Out of 9 crystals of four elements, we want one whose band gap comes to 6.588 eV, with a tolerance of 0.200 eV. The band gap is computed with PBE0-1/3 in VASP, one candidate after another. The crystal structures had been relaxed with HSE06 before these calculations. Before starting, here is the mean atomic mass of every candidate, taken as known.

```
candidate           mean atomic mass (u)
MgAg2SnTe4 (I-4)                   108.6
Cd4SiGeO8 (P2/m)                    48.5
MgAg2SnTe4 (Ama2)                  108.6
CaZrAl2O6 (R32)                     28.1
MgAg2SnTe4 (Aem2)                  108.6
BaZrAl2O6 (R32)                     37.9
MgAg2SnTe4 (I-42m)                 108.6
ZrAl2PbO6 (R32)                     44.8
SrZrAl2O6 (R32)                     32.9
```

The choice is guided by what earlier results show for crystals of four elements: where the mean atomic mass is higher, the band gap is mostly smaller.

For BaZrAl2O6, the first crystal we try, the result is 6.129 eV.

To bring the result up, we choose CaZrAl2O6, whose mean atomic mass of 28.1 u is lower. Its result is 6.853 eV.

Drawing a straight line through the last two points, we expect the target near a mean atomic mass of 31.7 u. We pick SrZrAl2O6 (32.9 u), the nearest remaining, and get 6.603 eV.

That matches the target within the tolerance, and the search ends with this crystal.